Finding the biaxial strain in the (001) plane that gives Hf2TiNbO8 (Cmmm) a chosen mean nearest-neighbour distance

The task is to find the biaxial strain in the (001) plane at which Hf2TiNbO8 (Cmmm) has a mean nearest-neighbour distance of 2.013 Å, within 0.001 Å, using PBEsol in VASP. Calculations are available only at 0, +0.8, +1.6 and +2.4 %.

At +0.8 %, the first run gives 2.021 Å.

0 % comes next and gives 2.013 Å. It was chosen because the value so far is too high and stretching a crystal usually moves its atoms apart. That lies close enough to the target of 2.013 Å, and the search stops here.